### Tuning the volume per atom of BN (Fmm2) by strain along [010] under uniaxial stress

The aim here is to find the strain along [010] under uniaxial stress at which BN (Fmm2) has a volume per atom of 8.759 Å³, to within 0.020 Å³. The runs were done with rev-vdW-DF2 in VASP. Calculations are available only at the following settings: -2, -1, 0, +1 and +2 %.

The search begins at +1 %, which gives 9.037 Å³. The value so far is too high. Since stretching a crystal usually gives it more volume, the next setting to try is -1 %, which gives 8.858 Å³.

A straight-line estimate through the last two runs lands at about -2.1 %. Since -2 % is the nearest available setting, that was run next, giving 8.768 Å³. That meets the target within the tolerance, which ends the search after three runs.

All runs mentioned so far are collected in the following table, in the order they were carried out.

```
strain (%),volume per atom (Å³)
1,9.037
-1,8.858
-2,8.768
```